# Determination of the strain along [100] under uniaxial stress at which B2SbAs (Cm) attains a specified band gap

At what strain along [100] under uniaxial stress does the band gap of B2SbAs (Cm) reach 1.05 eV, within 0.01 eV? Calculations with HSE12s in VASP 6.6.1 are used to answer this. The crystal structures had previously been relaxed with HSE06. Calculations are available at the following settings only: 0, +1, +2 and +3 %.

Starting at 0 %, one obtains 1.20 eV. At the extreme setting used first, the value was too high. This leaves only the settings on one side to be tried. The run at +2 % gives 1.12 eV. The straight line through the two most recent results meets the target at about +3.8 %. The nearest possible setting is +3 %, and it gives 1.05 eV. That result lies within the tolerance, and the search is complete.